Search over biaxial strain in the (100) plane for the mean nearest-neighbour distance of Si (Cmcm)

Target: mean nearest-neighbour distance of 2.375 Å for Si (Cmcm), within 0.004 Å. Setting to vary: biaxial strain in the (100) plane. Calculations with PBE in CP2K. We can compute at -3, -1.5, 0, +1.5 and +3 % and at no other settings.

Run 1, at 0 %, gives 2.351 Å. Value too low at this point. Stretching a crystal usually moves its atoms apart, so we try +3 % next. The run gives 2.387 Å. By a straight line through the last two points, the target lies at about +2.0 %. The run at +1.5 %, the closest setting available, gives 2.373 Å. The result is within the tolerance. The search is finished after three runs.